What pressure brings the lattice parameter a of GeSb2S4 (I-4m2) to 5.442 Å? We accept anything within 0.003 Å and find it with PBE calculations in VASP 6.6.1. The list of possible settings is short: 0, 0.5, 1, 1.5 and 2 GPa. Nothing outside that list can be run.

First we try 0 GPa. The result is 5.494 Å.

The value so far is too high. We know that pressure usually shortens the lattice parameters, so the next setting should be on the side this points to. That is 1 GPa, and it gives 5.467 Å.

A straight line through the last two runs reaches the target at about 1.93 GPa. The nearest setting we can use is 2 GPa, and it gives 5.441 Å.

That is within the tolerance of the target, so the search ends here.